For CaPb3 (Cu3Au type), the share of Pb replaced by Sn was sought at which the formation energy equalled -0.3717 eV/atom to within 0.0030 eV/atom. The runs used SevenNet-l3i5 in SevenNet. Calculations could be carried out only at 0, 33.3, 66.7 and 100 %.

A first calculation was made at 33.3 %. The result was -0.3310 eV/atom.

Being too high, the first result alone did not indicate which way to move. A second run at 66.7 % gave -0.3480 eV/atom.

Continuing in the same direction, the next run was made at 100 %. The result was -0.3733 eV/atom.

This value was accepted as within the tolerance, which ended the search.